At which biaxial strain in the (010) plane does Zn4S3O (Cm) reach an in-plane stress of 2.500 GPa, within 0.300 GPa? This is determined by calculations with PET-OMAD-S in UPET. Runs exist for -2.4, -1.2, +1.2 and +2.4 % only. Other settings are not covered.

Run 1: +1.2 %, result 1.810 GPa. The current value is too low. Since more stretching needs more tensile stress, the next setting is +2.4 %, which gives 3.510 GPa. Between +1.2 % and +2.4 %, which are neighbours in the set of settings, the result crosses 2.500 GPa without coming within the tolerance. Closest: +1.2 %, 1.810 GPa. Estimated position of 2.500 GPa by linear interpolation: about +1.7 %.